Using VASP with PBEsol, we looked for the pressure at which NaInSe2 (R-3m) attains a density of 5.58 g/cm³, accepting results within 0.02 g/cm³. Runs are available at 0, 1, 2 and 4 GPa and at no other settings.

At 0 GPa, the starting point, the result is 5.16 g/cm³. The value so far is too low. Since pressure raises the density, the next run moved to 1 GPa, which gave 5.28 g/cm³.

Following a straight line through the two most recent runs, we expect the target around 3.5 GPa. At 4 GPa, the nearest available setting, we obtain 5.59 g/cm³. This is within the tolerance of the target value, so the search ends here after three runs.